# The biaxial strain in the (111) plane at which ZnS (zinc blende) reaches a target band gap

Which biaxial strain in the (111) plane gives ZnS (zinc blende) a band gap of 2.39 eV, within 0.01 eV? We address this with LDA calculations in SIESTA. Calculations are available only at -0.5, 0, +0.5 and +1 %.

We start at +1 %. This gives 2.23 eV.
A value that is too low results from the first, extreme setting. Only the settings on one side stay in play. +0.5 % follows and gives 2.30 eV.
A linear estimate places the target near -0.14 %. The closest available setting is 0 %. The run gives 2.37 eV.
We are moving in the right direction. The step was too small, so we try -0.5 %. The result is 2.39 eV.
It matches 2.39 eV within the tolerance. The search ends after four runs.